For Mo2TeSe2S (P3m1), the minimum direct gap depends on biaxial strain in the (0001) plane. Which value gives 0.90 eV, within 0.01 eV? LDA calculations in GPAW 26.7.0 decide. The structures were relaxed beforehand with PBE+D3(BJ), a different method. For this search, the available settings are -1.6, -0.8, 0 and +0.8 %. Values in between cannot be calculated.

The first run, at 0 %, gives 0.81 eV. That is too low. One run does not show which way to go. So a second run follows at -0.8 %. It gives 0.90 eV. Close enough. The target of 0.90 eV is reached, and the search ends after two runs.